Tuning the band gap of AlGa2P3 (Imm2) through the shear strain between [001] and [100]

The question for AlGa2P3 (Imm2) is this: at which shear strain between [001] and [100] does its band gap come to 1.684 eV, within 0.020 eV? Calculations with PBE in the unnamed plane-wave code will tell us. Here the choice is limited: a run can be performed at 0, +2.25, +4.5 and +6.75 %, and at no other setting.

At +6.75 %, the first calculation gives a value of 1.212 eV. A value that is too low at an end of the range tells us which way to go, since settings exist on one side only. The next step is +4.5 %, and this run gives 1.397 eV. By a linear estimate from the last two runs, the target should lie at about +1.0 %. The run at 0 %, the nearest setting available, gives 1.683 eV. The result therefore lies close enough to the target of 1.684 eV, and we stop after three runs.